This entry searches 10 crystals of space group P2/m for one with a transverse speed of sound of 5.4 km/s, within 0.2 km/s. Each candidate is calculated in turn with PET-MAD-S 1.6+D3(BJ) in UPET.

From earlier calculations, the candidates have the following values of volume per atom.

```
candidate  volume per atom (Å³)
YSc2GaN4                  11.69
HfSi3O8                    8.84
Si3GeO8                    8.10
ScAg2AsS4                 18.97
ZrSi3O8                    8.91
YSc2AlN4                  11.42
ScAg2SbS4                 20.00
YSc5N6                    11.69
ScAg2BiS4                 20.54
YSc2InN4                  12.36
```

In earlier results for crystals of space group P2/m, the ones with a larger volume per atom mostly had a lower transverse speed of sound. This serves as a guide for the search.

Starting with ZrSi3O8, the calculation gives 6.1 km/s. That is above the target. Next comes YSc2AlN4, with a larger volume per atom of 11.42 Å³, and it gives 5.4 km/s. This is the crystal that was being looked for, so the search ends here.